Looking for the strain along [0001] under uniaxial stress that gives MnCo (WC type) a Fermi velocity of 3.169 ×10⁵ m/s (within 0.005 ×10⁵ m/s). Using LDA (VWN) in FLEUR MaX-R8.1. Crystal structures: relaxed with r2SCAN first. The values here were calculated on those. Settings are limited to -3, -1.5, 0, +1.5 and +3 %. Other values cannot be run.

Initial setting 0 %. Got 3.193 ×10⁵ m/s. Too high. One run does not show which way to go. Second run at -1.5 %: 3.217 ×10⁵ m/s. A line through the last two points hits the target near +1.5 %. Closest option is +1.5 %. Got 3.166 ×10⁵ m/s. That is within the tolerance. We stop here.